Volume per atom of ScZrNi3Ru3 (P-4m2) as a function of pressure

Which pressure brings the volume per atom of ScZrNi3Ru3 (P-4m2) to 13.005 Å³? We accept results within 0.020 Å³. Each run is done with SIESTA 5.4.2 at the LDA level. Runs are only possible at 0, 2.5, 5 and 7.5 GPa.

The search begins at 0 GPa, with a result of 13.263 Å³. The last result is too high. The relevant physics is that pressure lowers the volume per atom. 2.5 GPa lies on the side this suggests. Its result is 13.133 Å³. Drawing a straight line through the last two results gives about 5.0 GPa. The next run is at 5 GPa, the nearest option. The result is 13.013 Å³. That is within the tolerance of the target. The search ends here.